# On the biaxial strain in the (001) plane required for a prescribed maximum zone-centre phonon frequency without LO shift of SiO2 (rutile)

The question addressed here is at which biaxial strain in the (001) plane the maximum zone-centre phonon frequency without LO shift of SiO2 (rutile) reaches 865.6 cm⁻¹, within 5.0 cm⁻¹. It is answered by PBE calculations in VASP. The available runs are restricted to -2.4, -1.2, 0, +1.2 and +2.4 %, and no intermediate settings can be computed.

The first run, at +1.2 %, gives 883.5 cm⁻¹. This is too high, and a single run does not show in which direction to move. A second run is therefore made at +2.4 %, giving 864.7 cm⁻¹. The result is within the tolerance, so the search is complete after two runs. From interpolation between the calculated points, a value of exactly 865.6 cm⁻¹ corresponds to about +2.34 %.